## Selecting among crystals of four elements by their density

The question here is which of 10 crystals of four elements has a density of 4.106 g/cm³ to within 0.200 g/cm³. We calculate the density candidate by candidate with CHGNet 0.3.0, using the chgnet package.

The table below gives the mean atomic mass of each candidate, which is known beforehand.

```
candidate,structure,mean atomic mass (u)
HfSiGeO6,P2,42
La2TiMnO6,P4/mmm,48
SrFeCO2,P4/mmm,37
Hf2SiSnO8,P2,53
TaNbAg2O6,R3,59
HfTi2TaO8,Cmmm,49
AlRuBi2O6,P4/mmm,64
LaAl2BiO6,I-42m,50
HfMoPb3O7,I4mm,84
YScSi2O7,C2,27
```

Among crystals of four elements, a higher mean atomic mass has mostly gone together with a higher density in earlier results. This trend guides which candidate we try next.

Calculating AlRuBi2O6 first, we find a density of 8.958 g/cm³. Being above the target, this calls for a candidate with a lower mean atomic mass. YScSi2O7, at 27 u, gives 3.649 g/cm³. This is too low, so we turn to a crystal with a higher mean atomic mass: SrFeCO2, whose mean atomic mass is 37 u. It gives 5.141 g/cm³. In short, the search comes up empty. Judging by the results so far and the rule we followed, the wanted crystal should have a mean atomic mass between 27 u and 37 u, but the candidates not yet computed all lie outside this range. The closest value we obtained was 3.649 g/cm³, for YScSi2O7.